Finding the strain along [0001] under uniaxial stress that gives SiC (P6_3mc) the wanted mean nearest-neighbour distance

At which strain along [0001] under uniaxial stress does the mean nearest-neighbour distance of SiC (P6_3mc) reach 1.8674 Å, within 0.0010 Å? I ran PBEsol calculations in Quantum ESPRESSO to find out. Calculations were possible at -3, -2, -1 and 0 %, and at no other settings.

Starting point 0 %, result 1.8846 Å. The value so far is too high. Since stretching a crystal usually moves its atoms apart, the next run goes to -1 %, which gives 1.8788 Å. Drawing a straight line through the last two results puts the target near -3.0 %. I ran the nearest setting, -3 %, and got 1.8560 Å. A linear estimate gives about -2.0 %. The closest available setting is -2 %, with 1.8672 Å. Good enough. The search ends here, after four runs in total.